**Electron affinity of MgAl2H8 (single layer) as a function of biaxial strain in its plane, and where it meets the target**

We want to know at which biaxial strain in its plane the electron affinity of MgAl2H8 (single layer) comes to 3.289 eV, give or take 0.006 eV. The calculations were done with PBEsol in GPAW 26.7.0. Keep in mind that we can run it at 0, +0.5, +1 and +1.5 %, and at no other setting.

At 0 %, the first calculation gave 3.250 eV. The first run was at one end of the available settings, and its result came out too low. That leaves only the settings on one side, so the next run used +0.5 %, which gives 3.292 eV. This result is close enough to 3.289 eV, so no further runs are needed. The search took two runs in total.